For NiGe (Pnma), we looked for the strain along [001] under uniaxial stress at which the volume per atom was 13.06 Å³, give or take 0.01 Å³. We ran PBEsol in the unnamed code at one setting after another. We could only run calculations at -2, -1, 0, +1 and +2 %, so we limited the search to these settings.

As a starting point we chose 0 %. The result was 13.11 Å³.

We were too high at this stage. Since stretching a crystal usually gives it more volume, we moved to -2 %, on the side that should correct this. That run gave 13.01 Å³.

A linear estimate from the last two runs put the target near -1.0 %. We used -1 %, the closest setting we could take, and obtained 13.06 Å³.

This was within the tolerance, so the search stopped here.

The following table summarizes each run described above, from the first to the last.

```
strain (%),volume per atom (Å³)
0,13.11
-2,13.01
-1,13.06
```